**Pressure needed for a given lattice parameter b in NbSO (Cmmm)**

At which pressure does the lattice parameter b of NbSO (Cmmm) reach 8.569 Å, within 0.008 Å? Calculations with PBE in VASP answer this. The settings available for runs are 0, 3, 6 and 9 GPa, and no others.

At 0 GPa, the first run yields 8.625 Å. So far the result is too high. Since pressure usually shortens the lattice parameters, the next run uses 3 GPa. The result is 8.569 Å. The run at 3 GPa gives 8.569 Å, which meets the target of 8.569 Å. The search took two runs.